I ask at which biaxial strain in its plane the film height of MgSnP2S6 (single layer) reaches 3.357 Å, within 0.004 Å, and answer it with PBEsol calculations in Quantum ESPRESSO. I can only run calculations at the following settings: -1.6, -0.8, 0, +0.8 and +1.6 %.

Beginning with 0 %, I get 3.364 Å. The value is above the target. A single run does not tell me the direction, so I try +1.6 % next and get 3.326 Å.

The results at 0 % and +1.6 % fall on either side of the target. A run at +0.8 %, in between, gives 3.345 Å. I end the search without a match. Between 0 % and +0.8 %, two neighbouring settings, the result passes 3.357 Å, yet both fall outside the tolerance. Of the two, 0 % comes closest with 3.364 Å. Interpolating linearly, I place the target at about +0.29 %.

The table below gathers every run from this entry, in the order I carried them out.

| strain (%) | height (Å) |
|---|---|
| 0 | 3.364 |
| 1.6 | 3.326 |
| 0.8 | 3.345 |